Wanted is the pressure at which the lattice thermal conductivity at 300 K of CdF2 (fluorite) comes to 7.5 W/(m K), give or take 0.4 W/(m K). The answer comes from calculations with PBEsol in VASP. The available settings are limited to 0, 3, 6, 9 and 12 GPa.

The search begins at 12 GPa, which gives 11.4 W/(m K).

At the extreme setting of the first run, the value is too high. This leaves settings on one side only. The search moves to 6 GPa. It gives 7.5 W/(m K). This matches the target of 7.5 W/(m K) within the tolerance. The search stops here.